To find which of 11 crystals of space group Cmmm reaches a Debye temperature of 522.40 K within 20.00 K, we ran SevenNet-0 calculations in SevenNet, one candidate at a time.

Each candidate's mean nearest-neighbour distance had been calculated earlier. These values are given below.

| candidate | mean nearest-neighbour distance (Å) |
|---|---|
| Nb5MoN6 | 2.0961 |
| NbSb2O7F | 1.9969 |
| Co3PtSi8 | 2.3143 |
| HfGeO4 | 1.9511 |
| TiSiO4 | 1.8287 |
| La3TiAl2O9 | 2.0522 |
| Te2SO9 | 1.7979 |
| CdSn2Pb3Te6 | 3.1422 |
| HfSnO4 | 2.0923 |
| ThMoB4 | 2.0616 |
| TiNb3O8 | 2.0169 |

Among crystals of space group Cmmm, a larger mean nearest-neighbour distance had mostly gone with a lower Debye temperature in earlier results, and we chose candidates accordingly. A first calculation for HfSnO4 gave 468.32 K. This was too low, so a crystal with a smaller mean nearest-neighbour distance came next: NbSb2O7F, whose mean nearest-neighbour distance is 1.9969 Å. It gave 604.82 K. A straight line through the last two results put the target at a mean nearest-neighbour distance of about 2.0545 Å. The nearest remaining candidate was La3TiAl2O9 (2.0522 Å), which gave 507.38 K. The result was within the tolerance, and the search ended with this crystal.